Isotropic strain and the shortest interatomic distance of PbTiO3 (P4mm)

PBE calculations in the unnamed code locate the isotropic strain that gives PbTiO3 (P4mm) a shortest interatomic distance of 1.720 Å, within 0.004 Å. The available runs cover -5.06, 0, +2.31, +5.26 and +5.83 % and no settings in between.

At +5.83 %, the first run yields 1.687 Å. The first run takes the outermost setting and undershoots the target. With settings available on one side only, +5.26 % comes next and produces 1.691 Å.

The straight line through the two latest runs hits the target at about +1.13 %. We take 0 %, the nearest setting, and obtain 1.740 Å. A straight line through the last two runs reaches the target at about +2.15 %. The nearest available setting is +2.31 %, which gives 1.718 Å. This lies within the tolerance around the target of 1.720 Å, so the search stops after four runs.